# Locating a crystal with a given minimum direct gap among crystals that contain silicon

In this exercise, the minimum direct gap of 12 crystals that contain silicon is calculated one candidate at a time, using PBEsol+D3(BJ) in SIESTA, until one comes within 0.20 eV of 1.16 eV. Structural relaxation was done beforehand, with PBEsol.

For every candidate, the mean atomic mass is already known and is given in the following table.

| candidate | structure | mean atomic mass (u) |
|---|---|---|
| Si2N2O | Cmc2_1 | 20 |
| Si2GeO6 | C222 | 25 |
| Mg2SiSnN4 | I-4 | 31 |
| Si2As2O | Cmc2_1 | 44 |
| ZnSiN2 | R-3m | 30 |
| SiO2 | I-42d | 20 |
| SiGeO4 | I4_1md | 27 |
| ZnSiCS | R3m | 34 |
| Si3N4 | P6_3/m | 20 |
| Sr2Si | Pnma | 68 |
| Si2GeN4 | Cc | 26 |
| Zn4SiSnO8 | I-4 | 38 |

Previous work on crystals that contain silicon shows that a higher mean atomic mass mostly comes with a smaller minimum direct gap, which gives us a sensible order in which to try the candidates.

1. First, Zn4SiSnO8 is calculated, giving a minimum direct gap of 1.90 eV.
2. Since the value is too high, we try Si2As2O, whose mean atomic mass is higher at 44 u. The result is 1.26 eV.

The target of 1.16 eV is met within the tolerance, so this is the crystal we wanted.